You wanted to know at which biaxial strain in the (001) plane GaIn4As4P (I4mm) has a volume per atom of 22.644 Å³, to within 0.050 Å³. I ran PBE in VASP at several settings to find out. Keep in mind that the calculations can only be done at 0, +0.75, +1.5 and +2.25 %.

At 0 %, the first result was 22.538 Å³.

With the current value too low, and given that stretching a crystal usually gives it more volume, the sensible next step was +0.75 %. It produced 22.795 Å³.

Neither of the adjacent settings 0 % and +0.75 % gets within the tolerance, although 22.644 Å³ lies between what they give. The best of them is 0 %, with 22.538 Å³. By linear interpolation the target would be reached at about +0.31 %, which is not one of the available settings.